**Screening of crystals that contain iodine for a target band gap**

Target: a band gap of 3.653 eV, within 0.100 eV. Candidates: 9 crystals that contain iodine. Method: PBEsol in VASP, one candidate per run. Values of formation energy for each candidate, from earlier calculations, are listed below.

```
candidate,structure,formation energy (eV/atom)
InPbI3,Cmcm,-0.7117
Pt3Sn2IN,R3m,0.0162
Li6IBrCl4,Cmmm,-1.7191
NiAgPI,R3m,0.0534
NaI,rock salt,-1.4146
K2AgWI6,Fm-3m,-0.5981
In3IO4,P4/mmm,-1.2177
AgI,rock salt,-0.3025
KNaI2,R-3m,-1.5100
```

The selection uses a trend from earlier results for crystals that contain iodine: where the formation energy is higher, the band gap is mostly smaller. First run: Pt3Sn2IN, with a band gap of 0.000 eV. Since the value is below the target, In3IO4 is chosen next for its lower formation energy of -1.2177 eV/atom. It yields 0.000 eV. The result falls short of the target. The next candidate has a lower formation energy: Li6IBrCl4 (-1.7191 eV/atom), which gives 5.020 eV. From a straight line through the two most recent results, the target lies at a formation energy of about -1.5826 eV/atom. The next run is therefore KNaI2 (formation energy -1.5100 eV/atom), giving 3.683 eV. The crystal therefore matches the target, and no further candidates are needed.